### Selecting among crystals of space group R3 by effective hole mass

Calculations with PBEsol in VASP are used to search 9 crystals of space group R3 for one with an effective hole mass of 0.58 mₑ, within 0.06 mₑ. Only one candidate is calculated at a time. The band gap of each candidate is known from earlier calculations and is listed in the table below.

```
candidate    band gap (eV)
Li16TaNbP8O           1.78
MgHfCdGeO6            2.99
MnIn2CdCl6            1.74
Ga2InP3               0.91
K6NbAsSe8             1.33
Sc3Al4GaO12           4.59
Y4AlGaN6              1.97
Na4IBr3O12            4.13
TiCdSb2S6             0.76
```

Among crystals of space group R3, a larger band gap has mostly been found to go with a larger effective hole mass. The choice of candidates is guided accordingly. A first calculation is made for Sc3Al4GaO12, giving 1.06 mₑ. Since the result exceeds the target, the next candidate should have a smaller band gap. Na4IBr3O12 is chosen (4.13 eV), and 4.22 mₑ is obtained. The rule of thumb is not followed by Na4IBr3O12, whose result lies further from the target. Factors other than the band gap must therefore play a part, and the search is continued. A value above the target calls for a crystal with a smaller band gap. The choice falls on TiCdSb2S6 (0.76 eV), which yields 0.58 mₑ. This result is within the tolerance of the target, so the search among the crystals is complete.